At what biaxial strain in the (100) plane does the mean nearest-neighbour distance of TiSi (Pnma) reach 2.45 Å, within 0.01 Å? Calculations with PBE in GPAW answer this question. Runs are possible at -2.4, -1.2, 0, +1.2 and +2.4 % and at no other setting.

We begin at 0 %. The result is 2.49 Å. At this stage the value is too high. Because stretching a crystal usually moves its atoms apart, the search moves to -2.4 %. The result is 2.45 Å. With this result the target is met within the tolerance. In total the search took two runs.